Our question concerns NbSe2F (Amm2): what pressure brings its volume per atom to 24.41 Å³, give or take 0.20 Å³? To find out, we run MACE-MPA-0 calculations in MACE. Keep in mind that runs are available only at 0, 2, 4 and 6 GPa, so the answer has to be one of these values.

As a starting point we take 0 GPa, and the result is 27.67 Å³.

Our current result is too high, and we know that pressure lowers the volume per atom. This tells us which side of the range to search, and the next run, with 2 GPa, gives 26.38 Å³.

The result improved but did not reach the target, so we continue to 4 GPa, where the calculation gives 25.32 Å³.

A straight line through the last two runs reaches the target at about 5.7 GPa. The nearest available setting is 6 GPa, and it gives 24.44 Å³.

Since the value now falls within the tolerance, no further runs are needed, and the search finishes after four runs.